We want the strain along [100] under uniaxial stress at which the density of ZrHfCoP (P2_1/m) reaches 9.099 g/cm³, within 0.006 g/cm³. PET-OMat-S calculations in UPET answer this. We restrict the search to the settings we can compute, which are -2.25, -1.5, -0.75 and 0 %.

The search starts at 0 %, with a result of 9.089 g/cm³.

Our current result is too low. Because stretching a crystal usually lowers its density, we choose -0.75 % next. That run gives 9.117 g/cm³. We find no suitable setting. The target of 9.099 g/cm³ falls between the results for the neighbouring settings -0.75 % and 0 %. Both lie outside the tolerance. Of the two, 0 % comes closest with 9.089 g/cm³. Interpolating in a straight line, we estimate the target at about -0.27 %.